We wish to determine the biaxial strain in the (100) plane for which Ba3TiSn2O9 (P4/mmm) has an in-plane stress of -2.056 GPa, allowing a tolerance of 0.400 GPa. Each trial is a calculation with rigid-ion Morse, carried out in LAMMPS. Runs may be carried out at -1.6, -0.8, +0.8 and +1.6 %, and at no other settings.

Starting at +1.6 %, we obtain 4.042 GPa. Because more stretching needs more tensile stress, a result that is too high tells us on which side of the current setting to look. The next run uses -0.8 % and yields -2.287 GPa. This value is close enough to -2.056 GPa, and the search is complete after two runs.